Task: find which of 11 films that contain iron has a maximum atomic spin moment of 0.950 μB, within 0.090 μB. The maximum atomic spin moment is calculated for one candidate at a time with BLYP in SIESTA 5.4.2. The crystal structures were relaxed with PBEsol beforehand.

For each candidate, the density of states near the Fermi level from earlier calculations is as follows.

```
candidate       crystal structure                    film  DOS within 0.2 eV of the Fermi level (states/eV per atom)
FeCo2NiB2(110)               Fmm2                   7.2 Å                                                      0.900
FePd(110)                  P4/mmm                   5.7 Å                                                      1.001
MnFe6(100)                   C2/m                   4.4 Å                                                      1.287
FeNi2Pt(110)                 Imma                   4.2 Å                                                      1.056
MnFe3NiPt(110)               P4mm                   5.4 Å                                                      1.154
TiFeSb(110)          half-Heusler                   4.2 Å                                                      0.784
FeNiPd(010)                  Imm2                   8.8 Å                                                      1.016
Fe3Si(110)                  Fm-3m                   7.8 Å                                                      0.879
V2MnFe(110)                P4/mmm                   8.0 Å                                                      0.879
FeCoSi(110)                     –  8 Å, Fe at the surface                                                      0.876
FeCoNi(100)                  I4mm                   4.9 Å                                                      1.167
```

In earlier results for films that contain iron, densities of states near the Fermi level and maximum atomic spin moments mostly moved in the same direction: a higher density of states near the Fermi level, a larger maximum atomic spin moment. This trend guides the selection here.

First candidate: FeCo2NiB2(110). Calculated maximum atomic spin moment: 2.686 μB. Above target. The next candidate, TiFeSb(110), has a lower density of states near the Fermi level of 0.784 states/eV per atom and returns 1.012 μB. The search ends here with this crystal. Total: two runs.